# Finding a crystal with a given bulk modulus among crystals that contain carbon

This example searches among 12 crystals that contain carbon. The goal is a bulk modulus of 310.99 GPa, within 10.00 GPa. Each run calculates one candidate with MACE-MPA-0 in MACE.

Each candidate's volume per atom is known from earlier calculations and is shown in the table.

| candidate | structure | volume per atom (Å³) |
|---|---|---|
| Al6As2C3 | R-3m | 15.01 |
| TiTaNbC3 | I4mm | 10.93 |
| Zr5C2N3 | R-3m | 12.53 |
| Ta2Nb2VC5 | R3m | 10.90 |
| Si3GeC | R3m | 16.70 |
| SiC7 | P-43m | 6.83 |
| CrC | rock salt | 8.11 |
| In2CN | R-3m | 13.54 |
| TiMo3CN3 | P3m1 | 10.13 |
| K2SrC2O6 | R-3m | 15.68 |
| ZrHf4C2N3 | Imm2 | 12.07 |
| HfNbC2 | Fd-3m | 11.91 |

Among crystals that contain carbon, a larger volume per atom mostly goes with a lower bulk modulus. This is known from earlier results, and it guides our choice.

The search begins with Si3GeC, which gives 92.91 GPa. The value is below the target. The next candidate should have a smaller volume per atom. We take TiTaNbC3, whose volume per atom is 10.93 Å³. The result is 323.04 GPa. This is too high. So we pick a crystal with a larger volume per atom: HfNbC2, with 11.91 Å³. It gives 305.02 GPa. This crystal meets the target of 310.99 GPa. We stop after three runs.